Which of 15 crystals that contain selenium has a band gap of 2.946 eV, within 0.060 eV? The band gap is calculated with r2SCAN0 in VASP, one candidate at a time. Relaxation of the structures was done separately, with PBE+D3(BJ). Each candidate comes with a known mean atomic mass, listed below.

| candidate | mean atomic mass (u) |
|---|---|
| PtSnSe2S2 (Pm) | 89.31 |
| ScSbTe2Se (P2_1/m) | 100.18 |
| Bi2Te2Se (R3m) | 150.43 |
| AsPTe2Se (R3m) | 88.01 |
| GaInSeS (P-6m2) | 73.89 |
| Sb2Te2Se (R3m) | 115.54 |
| ZrPtSe4 (P2/m) | 100.36 |
| Hf2TiSe3S3 (P3m1) | 81.99 |
| ScAsTe2Se (R3m) | 90.81 |
| WSe2 (P6_3/mmc) | 113.93 |
| ZrSnSeS3 (P3m1) | 64.18 |
| SbAsTe2Se (P2_1/m) | 106.17 |
| Ga3InSeS3 (P3m1) | 62.39 |
| WMoSe2S2 (P3m1) | 83.64 |
| W2SeS3 (P-3m1) | 90.47 |

Among crystals that contain selenium, a higher mean atomic mass mostly goes with lower values of band gap, according to earlier results. The search uses this. The first result, for Bi2Te2Se, is 1.485 eV. That is too low, so a crystal with a lower mean atomic mass comes next: SbAsTe2Se, with 106.17 u. It gives 0.000 eV. Against the rule of thumb, SbAsTe2Se moved the result away from the target. The mean atomic mass alone does not decide, and the search continues. With the value below the target, Ga3InSeS3 is tried next for its lower mean atomic mass of 62.39 u. The result is 2.981 eV. Being close enough to 2.946 eV, this crystal ends the search.